We search for the pressure at which the volume per atom of W2Te2SeS (P3m1) reaches 21.61 Å³ within 0.04 Å³, computing each run with rev-vdW-DF2 in VASP 6.6.1. The setup permits runs at 0, 0.5, 1 and 2 GPa. No intermediate or further settings enter the calculation.

Starting at 0 GPa, we find 22.05 Å³. The current value is too high. Since pressure lowers the volume per atom, the search moves to 0.5 GPa, which gives 21.80 Å³. From a linear estimate through the last two points, the target lies at about 0.88 GPa. At the nearest setting, 1 GPa, we find 21.59 Å³. The result meets the target of 21.61 Å³ within the tolerance, so the search stops here.